To find a crystal among 10 crystals of space group R-3 whose density of states near the Fermi level equals 0.391 states/eV per atom within 0.010 states/eV per atom, we calculated the density of states near the Fermi level candidate by candidate using PBE in GPAW 26.7.0. The crystal structures used in these calculations had been relaxed beforehand with PBEsol. For all candidates, the mean atomic mass is available in advance and is summarized below.

\begin{tabular}{lr}
\hline
candidate & mean atomic mass (u) \\
\hline
Sn & 118.71 \\
Ag6Au & 120.60 \\
La2MnFeO6 & 48.46 \\
CuSnF6 & 37.03 \\
Li2NbOsO6 & 39.30 \\
NbAg2OsO6 & 59.49 \\
Ge & 72.63 \\
TiFeO3 & 30.34 \\
Li2BiSbS6 & 53.70 \\
PtSnBi2O6 & 82.77 \\
\hline
\end{tabular}

The choice of candidates was guided by earlier results for crystals of space group R-3, in which a higher mean atomic mass mostly goes together with a lower density of states near the Fermi level.

We began with Ge, for which the calculation yields 0.120 states/eV per atom. This is below the target, so we turned to a crystal with a lower mean atomic mass, namely TiFeO3 (30.34 u), which gives 0.395 states/eV per atom. Its value matches the target of 0.391 states/eV per atom within the tolerance, so this is the crystal that was sought.